At what biaxial strain in the (0001) plane is the mean nearest-neighbour distance of Hf2MoCN2 (P3m1) 2.1875 Å, to within 0.0005 Å? We find out with PBE+rVV10L calculations in VASP. Runs are possible only at -1.5, -1, -0.5 and 0 %.

We start at 0 % and get 2.1907 Å. The current result is too high. It is known that stretching a crystal usually moves its atoms apart. This points to -1 %, which gives 2.1842 Å. A linear estimate places the target at about -0.49 %. Since -0.5 % is the nearest available setting, the next run uses it and gives 2.1874 Å. This lies within the tolerance, so the search ends after three runs.